The aim here is a mean nearest-neighbour distance of 2.065 Å for ZrHfNb2O8 (Pmm2), to within 0.001 Å, by adjusting the biaxial strain in the (001) plane. Each trial is a calculation with PBE in CP2K. It helps to keep in mind that the calculations cover just 0, +0.75, +1.5 and +2.25 %, and nothing beyond these settings.

At 0 %, the starting point, the result is 2.057 Å. The value so far is too low. Since stretching a crystal usually moves its atoms apart, the next setting to try is +1.5 %, on the side this points to. It gives 2.073 Å.

Following a straight line through the latest two runs leads to roughly +0.75 %. At +0.75 %, the closest setting, the value is 2.065 Å. The value now falls within the accepted range around the target, so the search is complete after three runs.